The search looks for the pressure that brings the minimum optical phonon frequency of TiCu (P4/nmm) to 182 cm⁻¹ within 1 cm⁻¹, using PET-MAD-S 1.6 calculations in UPET 0.3.1. Only the settings 0, 1.5, 3 and 6 GPa are available for runs.

Run 1 at 0 GPa: 176 cm⁻¹.
Result of the first run, at the edge of the range: too low. The search therefore moves to the only side left and runs 1.5 GPa, obtaining 179 cm⁻¹.
From a straight line through the last two results, the target lies near 3.0 GPa. At 3 GPa, the closest available setting, the result is 183 cm⁻¹.
That is close enough to 182 cm⁻¹, and no further runs are made.